For LaAgSb2 (P4/nmm), we want to find the pressure at which the volume per atom comes to 24.81 Å³, within 0.10 Å³. We answer this with calculations using PET-OMAD-S in UPET. Only the following settings are open to us for calculations: 0, 2, 4 and 8 GPa. Any answer must come from one of these.

We begin at 0 GPa. This first run gives 25.48 Å³.
At this point the result is too high. Here a basic fact helps us: pressure lowers the volume per atom. Following it, we choose 4 GPa for the next run and obtain 24.09 Å³.
A linear estimate from the last two runs puts the target at about 1.9 GPa. The nearest setting we can use is 2 GPa, which gives 24.75 Å³.
This is within the tolerance, so we stop. In total the search needed three runs.